We want to find the pressure that brings the lattice parameter c of Ti2AlN (P6_3/mmc) to 13.4166 Å, within 0.0200 Å. The lattice parameter c is calculated with PBEsol, using VASP 6.6.1. Calculations can be run only at the following settings: 0, 5, 10 and 15 GPa.

The search begins at 15 GPa. The result is 13.1896 Å. The value so far is too low. Since pressure usually shortens the lattice parameters, the next run moves to 10 GPa, which gives 13.2910 Å. The straight line through the last two points crosses the target at about 3.8 GPa. Running at 5 GPa, the closest available setting, gives 13.4045 Å. This is within the tolerance, so the search ends here after three runs.